Searching among crystals that contain copper for a chosen mean nearest-neighbour distance

Which of 12 crystals that contain copper has a mean nearest-neighbour distance of 2.2254 Å, within 0.0500 Å? Calculations with r2SCAN+D3(BJ)-ATM in the unnamed code are run for one candidate at a time. The mean atomic mass of each candidate needs no new calculation. It is given in the table below.

```json
[
  {"candidate": "Cu2GeS3 (Cc)", "mean atomic mass (u)": 49},
  {"candidate": "CuH12C4N20F2 (P4nc)", "mean atomic mass (u)": 11},
  {"candidate": "CuAg3O2 (R-3m)", "mean atomic mass (u)": 70},
  {"candidate": "K5CuSb2 (R-3m)", "mean atomic mass (u)": 63},
  {"candidate": "In2Cu2SeS3 (C2)", "mean atomic mass (u)": 66},
  {"candidate": "CuSbCl4 (C2/m)", "mean atomic mass (u)": 55},
  {"candidate": "Ba2CuO2F (R-3m)", "mean atomic mass (u)": 65},
  {"candidate": "GaCuTe2 (I-42d)", "mean atomic mass (u)": 97},
  {"candidate": "Cu2AgSn (P-6m2)", "mean atomic mass (u)": 88},
  {"candidate": "GaCuO2 (P3m1)", "mean atomic mass (u)": 41},
  {"candidate": "CuH12C4I2N20 (P4nc)", "mean atomic mass (u)": 17},
  {"candidate": "AlCuSe2 (I-42d)", "mean atomic mass (u)": 62}
]
```

Earlier work on crystals that contain copper links the mean atomic mass to the mean nearest-neighbour distance. Where the mean atomic mass is higher, the mean nearest-neighbour distance is mostly larger as well. This guides the selection.

The first candidate is CuSbCl4. Its mean nearest-neighbour distance comes out as 2.5831 Å.

This result is too high. A crystal with a lower mean atomic mass is taken next. This is GaCuO2, with a mean atomic mass of 41 u, and it gives 1.8876 Å.

A straight line through the last two results puts the target at a mean atomic mass of about 48 u. Of the remaining candidates, Cu2GeS3 comes nearest, with 49 u. It gives 2.2385 Å.

This crystal meets the target of 2.2254 Å within the tolerance. Three runs were needed in total.